**A crystal of specified work function from films that contain cadmium**

The 13 films that contain cadmium are searched for a work function of 5.9 eV, within 0.1 eV, by calculating one candidate at a time with PBEsol in VASP 6.6.1. Earlier calculations provide the mean nearest-neighbour distance of every candidate, listed below.

| candidate | crystal structure | film | mean nearest-neighbour distance (Å) |
|---|---|---|---|
| CdCu2O3(001) | – | 7 Å, Cu at the surface | 2.13 |
| LiCdPtSn(110) | F-43m | 4.6 Å | 2.76 |
| Li5Cd2(110) | – | 11 Å, Cd at the surface | 2.85 |
| CaCd3(111) | Cu3Au type | 7.9 Å | 3.11 |
| Mn3Cd2S5(001) | – | 12 Å, Cd at the surface | 2.46 |
| Cd5Ag3Au2(11-20) | – | 8 Å, Au at the surface | 2.81 |
| Mg3Cd(111) | – | 13 Å, Cd at the surface | 3.10 |
| Al2CdPt(10-10) | P-3m1 | 10.7 Å | 2.52 |
| MgCd3(0001) | – | 10 Å, Mg at the surface | 3.06 |
| SmCd(110) | CsCl type | 5.4 Å | 3.19 |
| CaCdAu2(110) | Heusler | 9.7 Å | 2.90 |
| Al4Cd(10-11) | R-3m | 7.5 Å | 2.73 |
| CdO(110) | rock salt | 11.7 Å | 2.30 |

For films that contain cadmium, earlier results link a larger mean nearest-neighbour distance mostly to a smaller work function. The search uses this to choose candidates.

Starting with LiCdPtSn(110) gives 4.2 eV.

Too low, hence a smaller mean nearest-neighbour distance. CdCu2O3(001), at 2.13 Å, gives 5.9 eV.

With the result inside the tolerance of the target, this crystal is the one sought. The search took two runs.